**Finding the pressure that gives ZrHfO4 (R-3m) a set mean nearest-neighbour distance**

We look for the pressure that brings the mean nearest-neighbour distance of ZrHfO4 (R-3m) to 2.1637 Å, to within 0.0007 Å, with SCAN calculations run in VASP. No setting other than 0, 1.5, 3, 4.5 and 6 GPa can be run.

The first run, at 0 GPa, gives 2.1765 Å. The current result is too high. Because pressure usually brings the atoms closer together, the step goes to 3 GPa. It gives 2.1688 Å. A straight line through the last two runs reaches the target near 5.0 GPa. The nearest available setting is 4.5 GPa, which gives 2.1650 Å. The value moved toward the target without reaching it. Going further, to 6 GPa, gives 2.1614 Å. The search ends without a match. 4.5 GPa and 6 GPa are adjacent settings whose results bracket 2.1637 Å, but neither is within the tolerance. Closest: 4.5 GPa, giving 2.1650 Å. A straight line between the two reaches the target near 5.0 GPa.